Target: volume per atom of Si3Ge3SnC (Cm) equal to 20.62 Å³ (tolerance 0.02 Å³). Varied: strain along [001] under uniaxial stress. Method: PBE, GPAW 26.7.0. The permitted settings are -1.2, 0, +1.2 and +2.4 %. No other values can be requested.

A first calculation at 0 % gives 20.32 Å³. Value so far: too low. Physically, stretching a crystal usually gives it more volume. The search therefore moves to +2.4 %, with the result 20.62 Å³. This is within the tolerance, and the search ends.